We want to find the biaxial strain in the (0001) plane at which Nb3CoAgMo3 (R3) has a density of 9.316 g/cm³, allowing 0.010 g/cm³ either way. Each run is a calculation with PBE in VASP. Runs are available at -0.75, 0, +0.75 and +1.5 % and at no other settings.

To begin, we try +0.75 %. The result is 9.337 g/cm³. The value so far is too high. We know that stretching a crystal usually lowers its density, so the next setting to try is +1.5 %. It gives 9.282 g/cm³. This search does not succeed. The neighbouring settings +0.75 % and +1.5 % give results on either side of the target of 9.316 g/cm³, but both are outside the tolerance. The closer result belongs to +0.75 %, at 9.337 g/cm³. Joining the two results with a straight line, we would expect the target at about +1.04 %.